Calculations with HSE06@PBE in GPAW were performed for one candidate at a time, to identify which of 12 crystals of three elements has a band gap of 3.26 eV within 0.20 eV. The calculations used crystal structures that had been relaxed with PBE. The mean atomic mass of each candidate, known beforehand, is listed below.

| candidate | mean atomic mass (u) |
|---|---|
| CaLiF3 (cubic perovskite) | 21 |
| B2SbAs (P3m1) | 55 |
| Ga2AsP (Cm) | 61 |
| Bi2SO2 (I4/mmm) | 96 |
| Ge3Sn3N8 (P-6) | 49 |
| SrMg2Bi2 (P-3m1) | 111 |
| Na3SI (Pm-3m) | 46 |
| AlAuSe2 (P6_3/mmc) | 95 |
| CsClO4 (F-43m) | 39 |
| In2Pb2O5 (Ima2) | 80 |
| Pb4Se3S (Pm-3m) | 137 |
| CaZnO2 (P-4m2) | 34 |

The choice of candidates relied on earlier results for crystals of three elements, in which the band gap is mostly smaller where the mean atomic mass is higher. The first candidate is In2Pb2O5, with a band gap of 2.37 eV. Since the value falls short of the target, Ga2AsP was taken next because of its lower mean atomic mass of 61 u. The result is 1.59 eV. Against the rule of thumb, Ga2AsP lies further from the target. Other factors than the mean atomic mass evidently matter. The search continues. To raise the result, a candidate with a lower mean atomic mass was selected: CsClO4, with 39 u. It gives 7.18 eV. From a straight line through the previous two results, the target corresponds to a mean atomic mass of about 54 u. B2SbAs, at 55 u, is nearest among those left. Its result is 1.19 eV. The linear estimate from the last two results is a mean atomic mass of about 49 u. The closest remaining candidate is Ge3Sn3N8, with 49 u, and it yields 1.72 eV. The value lies below the target. Na3SI, whose mean atomic mass is lower at 46 u, was calculated next and gives 3.42 eV. This crystal meets the criterion, and the search stops here.